Among 9 single layers, we look for one with an effective hole mass of 0.453 mₑ, to within 0.040 mₑ. Candidates are calculated one after another with PBEsol in VASP 6.6.1. Earlier calculations give the band gap of each candidate:

| candidate | band gap (eV) |
|---|---|
| Sn3Se5S | 0.83 |
| Ga3P2N | 1.23 |
| BiSb5Te7Se2 | 0.55 |
| Pb2SeSO6 | 3.59 |
| GaIn2Sb3Se9 | 0.68 |
| GeSnS4 | 0.95 |
| BiSbAs2Te3Se3 | 0.61 |
| Pb3SO6 | 2.68 |
| Tl2O | 0.75 |

Guide for the search: in earlier results for single layers, a larger band gap mostly came with a larger effective hole mass.

The calculation for Pb3SO6, the first candidate, gives 1.215 mₑ.

The result is too high. With a smaller band gap of 1.23 eV, Ga3P2N is next and gives 0.648 mₑ.

From a straight line through the two latest results, the target lies at a band gap of roughly 0.73 eV. We take Tl2O, with 0.75 eV, and obtain 0.231 mₑ.

Linear estimate for the band gap: about 1.01 eV. The nearest remaining candidate, GeSnS4 at 0.95 eV, gives 0.446 mₑ.

Its value matches the target of 0.453 mₑ within the tolerance, so this is the crystal we were looking for.